The aim here is to find the share of Zn replaced by Cd at which the mean nearest-neighbour distance of ZnTe (zinc blende) reaches 2.855 Å, within 0.009 Å. The calculations use PW91 in SIESTA 5.4.2. Calculations were possible only at 0, 25, 50, 75 and 100 %.

We start at 50 %, which gives 2.720 Å. That is too low, and one run does not tell us which way to go, so a second run follows at 25 %. It gives 2.696 Å. Wrong direction, so we switch to 100 % on the other side and get 2.851 Å. With this result inside the tolerance, we can stop the search.